The pressure at which Si7GeC6 (R3m) reaches a target volume per atom

The aim of this experiment is to find the pressure at which Si7GeC6 (R3m) has a volume per atom of 11.20 Å³, with a tolerance of 0.05 Å³. The runs use rev-vdW-DF2 in VASP 6.6.1. Within this protocol, a run can be made at each of 0, 2, 4, 6 and 8 GPa, and at no setting outside this list.

At 2 GPa, the starting point, the calculation gives 11.72 Å³.

The present result is too high, and pressure lowers the volume per atom. This points to 4 GPa as the next setting. There the value comes out at 11.57 Å³.

A straight line through the last two runs reaches the target at about 8.9 GPa. The nearest available setting is 8 GPa, which gives 11.21 Å³.

With this the target of 11.20 Å³ is met within the tolerance, and the search is complete.